### Search among crystals that contain molybdenum by maximum zone-centre phonon frequency without LO shift

This section searches 12 crystals that contain molybdenum for one with a maximum zone-centre phonon frequency without LO shift of 406.1 cm⁻¹, within 10.0 cm⁻¹, calculating one candidate at a time with PET-OMat-S in UPET. Known values of volume per atom, from earlier calculations, are collected in the table below for all candidates.

```
candidate           volume per atom (Å³)
HfMoN (Pm)                          13.7
NaCrMoS4 (P2/m)                     20.3
TiTaMo (Imma)                       17.0
Ti2AlMoC2 (P6_3mc)                  12.5
ZrHf2MoN4 (P3m1)                    11.8
V3Mo5 (Im-3m)                       14.8
TaNbNiMo3 (Cmm2)                    15.7
Ta2Mo3CN4 (P3m1)                    10.6
TiMo3 (P4/mmm)                      15.7
Nb3AlAgMo3 (Pmm2)                   16.8
Hf3MoN2 (Amm2)                      14.6
TaNbMo2P4 (Pmm2)                    15.3
```

For crystals that contain molybdenum, earlier results point to a trend: a larger volume per atom mostly comes with a lower maximum zone-centre phonon frequency without LO shift. The choice of candidates follows it.

The search begins with Ta2Mo3CN4, which gives 695.9 cm⁻¹.

Since the result is too high, the next candidate has a larger volume per atom. TaNbMo2P4, with 15.3 Å³, gives 407.5 cm⁻¹.

With this crystal found, the search is complete after two runs.